Out of 11 crystals of space group P-43m we seek one whose bulk modulus is 153.66 GPa to within 8.00 GPa, computing the bulk modulus for one candidate at a time with PET-OMat-S in UPET. Before the search starts, the mean nearest-neighbour distance of the candidates is already available from earlier calculations. The values are collected here.

| candidate | mean nearest-neighbour distance (Å) |
|---|---|
| Ti3TaC4 | 2.062 |
| Mg3Fe3As4 | 2.449 |
| Ti4Ni3PtSi4 | 2.435 |
| ZnCd3S4 | 2.452 |
| PdPtSi | 2.477 |
| Mg3ZnSe4 | 2.538 |
| Mn4Al4Co3NiSi4 | 2.424 |
| NaLi4Ag3Se4 | 2.720 |
| W3SiC4 | 1.944 |
| Y3ZnTlAs4 | 2.738 |
| GeC7 | 1.655 |

In earlier results for crystals of space group P-43m, those with a larger mean nearest-neighbour distance mostly had a lower bulk modulus. This trend is used to decide which candidate to try next.

1. Candidate 1 is Ti3TaC4, giving 167.40 GPa.
2. Since the value is too high, the next crystal should have a larger mean nearest-neighbour distance. The choice is Mn4Al4Co3NiSi4, at 2.424 Å, and it yields 203.99 GPa.
3. This runs against the rule of thumb: the result for Mn4Al4Co3NiSi4 lies further from the target. The mean nearest-neighbour distance is therefore not the only thing that matters, and the search proceeds. Because the last result exceeds the target, Mg3ZnSe4 is taken next for its larger mean nearest-neighbour distance of 2.538 Å. Its result is 47.10 GPa.
4. From the last two points, a straight line suggests a mean nearest-neighbour distance of about 2.461 Å. Among those left, ZnCd3S4 is closest at 2.452 Å. Its result is 56.76 GPa.
5. The value is too low, so the search turns to a smaller mean nearest-neighbour distance: Ti4Ni3PtSi4, at 2.435 Å, gives 156.14 GPa.

This crystal is the one that was looked for, so the search ends here.